The question is which of the 10 crystals that contain gallium reaches a minimum direct gap of 0.47 eV within 0.10 eV. Each candidate gets its own calculation with optB88-vdW in SIESTA.

Earlier calculations provide the volume per atom of every candidate. The table shows them.

```
candidate,volume per atom (Å³)
GaBN2 (R3m),8.9
GaInN2 (R-3m),11.7
Al2GaInP4 (Pm),22.5
Ga3InSe2S2 (P3m1),25.5
YGaIn2N4 (Pm),15.6
LuAlGa2S6 (R3),20.4
GaBAsP (R3m),17.8
AlGa2As3 (P6_3mc),24.1
GaSe (R3m),26.0
GaAlN2 (P3m1),11.3
```

Earlier results for crystals that contain gallium show that a larger volume per atom mostly goes with a smaller minimum direct gap. This guides the choice among the candidates.

The first candidate is GaBAsP. Its minimum direct gap comes out at 1.09 eV.

The result lies above the target. Next is Al2GaInP4, with a larger volume per atom of 22.5 Å³. It gives 1.47 eV.

The result for Al2GaInP4 moved away from the target, against the rule of thumb. So the volume per atom is not all that counts. The search goes on. To bring the value down, I picked GaSe, with a larger volume per atom (26.0 Å³), and got 0.50 eV.

This crystal matches the target. The search ends after three runs.